To identify, among 11 crystals of space group C2/m, a crystal with a Fermi velocity of 3.576 ×10⁵ m/s to within 0.100 ×10⁵ m/s, r2SCAN calculations in VASP 6.6.1 are carried out for one candidate after another. The crystal structures had previously been relaxed with PBE.

Each candidate's mean atomic mass is known from the outset and appears in the table that follows.

```
candidate  mean atomic mass (u)
V2H                        34.3
GaAuS2                     82.7
InAuS2                     94.0
FeNi3                      58.0
NiPd                       82.6
MnFe3                      55.6
CoPd                       82.7
PtIr                      193.7
InAg                      111.3
Co2IrRu                   102.8
FeCo3                      58.2
```

The choice is guided by earlier results for crystals of space group C2/m, in which the Fermi velocity is mostly higher where the mean atomic mass is higher.

1. The first candidate is GaAuS2, whose Fermi velocity comes out at 5.444 ×10⁵ m/s.
2. This is too high, so a crystal with a lower mean atomic mass is taken next: MnFe3, whose mean atomic mass is 55.6 u. It gives 3.584 ×10⁵ m/s.

After two runs, MnFe3 is found to meet the target of 3.576 ×10⁵ m/s, with 3.584 ×10⁵ m/s.